# Finding the strain along [001] under uniaxial stress that gives KNaZn2F6 (Fm-3m) the wanted volume per atom

I looked for the strain along [001] under uniaxial stress that brings the volume per atom of KNaZn2F6 (Fm-3m) to 13.53 Å³, within 0.02 Å³, using SevenNet-l3i5 in SevenNet. Keep in mind that runs are only possible at -3, -1.5, 0, +1.5 and +3 %, so the answer has to be one of those settings.

I started at 0 % and got 13.71 Å³. The current value is too high, and stretching a crystal usually gives it more volume. That makes -1.5 % the sensible next step. It gave 13.62 Å³.

A straight line through the last two runs hits the target at about -3.0 %. The nearest setting available is -3 %, which gives 13.53 Å³. That sits within the tolerance of the target, so no further runs are needed. Total: three runs.